We searched 9 films that contain magnesium for one with an electron affinity of 4.011 eV, to within 0.030 eV. Candidates were calculated one after the other with PBE+D3 in CP2K 2026.2. All structures were taken from an earlier relaxation with PBE. From earlier calculations, the band gap of each candidate is known. We list these values here.

```json
[
  {"candidate": "MgSnO2(100)", "crystal structure": "P4/nmm", "film": "9.3 Å", "band gap (eV)": 1.1},
  {"candidate": "MgZn3O4(11-20)", "crystal structure": "P3m1", "film": "6.6 Å", "band gap (eV)": 1.8},
  {"candidate": "Mg3Zn2O5(100)", "crystal structure": "C2/m", "film": "8.7 Å", "band gap (eV)": 0.0},
  {"candidate": "MgCdSe2(11-20)", "crystal structure": "P3m1", "film": "8.6 Å", "band gap (eV)": 2.1},
  {"candidate": "MgTe(10-10)", "crystal structure": "wurtzite", "film": "16.0 Å", "band gap (eV)": 2.3},
  {"candidate": "MgZnO2(10-10)", "crystal structure": "R-3m", "film": "5.3 Å", "band gap (eV)": 1.0},
  {"candidate": "Mg5CdO6(100)", "crystal structure": "C2/m", "film": "13.9 Å", "band gap (eV)": 1.0},
  {"candidate": "LiMgH3(11-20)", "crystal structure": "R3c", "film": "7.4 Å", "band gap (eV)": 3.1},
  {"candidate": "Mg2PBr(11-20)", "crystal structure": "R3m", "film": "12.7 Å", "band gap (eV)": 0.9}
]
```

Among films that contain magnesium, a larger band gap mostly goes with a smaller electron affinity, according to earlier results. This guides which candidate to try next.

For the first candidate, LiMgH3(11-20), the calculation yields an electron affinity of 2.462 eV.

This is too low, so the next candidate should have a smaller band gap. We chose Mg2PBr(11-20), with a band gap of 0.9 eV, which gives 4.477 eV.

A straight line through the last two results puts the target at a band gap of about 1.4 eV. Of the candidates left, MgSnO2(100) comes nearest (1.1 eV), and it gives 3.862 eV.

This is below the target, so we turned to MgZnO2(10-10), whose band gap of 1.0 eV is smaller. Its result is 3.991 eV.

This crystal satisfies the target of 4.011 eV, which ends the search.